## Matching a chosen substitution energy within carbon-doped crystals that contain boron

A substitution energy of 2.04 eV, to within 0.10 eV, is wanted from among 10 carbon-doped crystals that contain boron. The substitution energy is worked out in Quantum ESPRESSO with PBEsol, one crystal at a time.

Values of distance to the site's neighbours for the candidates come from earlier calculations and are given below.

<table>
<tr><th>candidate</th><th>crystal structure</th><th>defect</th><th>mean distance to neighbours (Å)</th></tr>
<tr><td>Fe23B6</td><td>Fm-3m</td><td>C-doped, cell of 29 atoms</td><td>2.052</td></tr>
<tr><td>Al3B5N8</td><td>Cm</td><td>C-doped, cell of 32 atoms</td><td>1.585</td></tr>
<tr><td>CrB</td><td>Cmcm</td><td>C-doped, cell of 24 atoms</td><td>1.724</td></tr>
<tr><td>SiB3</td><td>Imma</td><td>C-doped, cell of 32 atoms</td><td>1.768</td></tr>
<tr><td>LaB6</td><td>Pm-3m</td><td>C-doped, cell of 28 atoms</td><td>1.676</td></tr>
<tr><td>Li3Zr2Ir3B</td><td>R3m</td><td>C-doped, cell of 36 atoms</td><td>2.054</td></tr>
<tr><td>Ca3BN3</td><td>P4/mmm</td><td>C-doped, cell of 28 atoms</td><td>1.427</td></tr>
<tr><td>LaBN2</td><td>P-1</td><td>C-doped, cell of 24 atoms</td><td>1.512</td></tr>
<tr><td>BN</td><td>wurtzite</td><td>C-doped, cell of 36 atoms</td><td>1.580</td></tr>
<tr><td>VB2</td><td>P6/mmm</td><td>C-doped, cell of 24 atoms</td><td>1.670</td></tr>
</table>

In earlier results for carbon-doped crystals that contain boron, the substitution energy was mostly lower where the distance to the site's neighbours was larger. This rule, limited to carbon-doped crystals that contain boron, informs the selection.

Starting with C-doped Al3B5N8, the result is 4.31 eV. Too high. The next candidate should have a larger distance to the site's neighbours, so C-doped SiB3 (1.768 Å) is tried. It gives 1.79 eV. Linear estimate from the last two results: a distance to the site's neighbours of about 1.750 Å. The closest remaining candidate is C-doped CrB, at 1.724 Å. It gives 1.45 eV. C-doped CrB does not follow the guide: its result is further off. Distance to the site's neighbours alone does not decide the matter, and the search continues. Since the value is too low, C-doped VB2 is chosen for its smaller distance to the site's neighbours of 1.670 Å. Its result is 2.04 eV. The crystal matches the target of 2.04 eV, so no further crystals need checking.